Using PBEsol in GPAW, we calculate the density of 9 crystals of space group I4/mmm one by one until one reaches 7.23 g/cm³ within 0.09 g/cm³. The following table lists the mean atomic mass, known beforehand for every candidate.

\begin{tabular}{lr}
\hline
candidate & mean atomic mass (u) \\
\hline
Sr2HgH6 & 42.4 \\
In2Se & 102.9 \\
BaRh2Ge2 & 97.7 \\
Zn2Ga & 66.8 \\
Ca2HgH6 & 31.9 \\
Ga2Ag & 82.4 \\
RbFe2As2 & 69.4 \\
Ba2HgH6 & 53.5 \\
Ta2O5 & 63.1 \\
\hline
\end{tabular}

The choice follows a trend in earlier results for crystals of space group I4/mmm: a higher mean atomic mass usually comes with a higher density. Our first calculation, on Ta2O5, returns 5.55 g/cm³. The value falls short, so we move to BaRh2Ge2, with a higher mean atomic mass of 97.7 u. It returns 7.87 g/cm³. From a linear estimate, the target lies at a mean atomic mass of about 88.2 u. Among the candidates left, Ga2Ag is closest with 82.4 u, giving 8.02 g/cm³. The result for Ga2Ag moves away from the target, against the rule of thumb, so the mean atomic mass is not all that counts. The search goes on. Since the value lies above the target, we choose a lower mean atomic mass and calculate Zn2Ga (66.8 u), which gives 7.28 g/cm³. The search therefore ends with this crystal after four runs.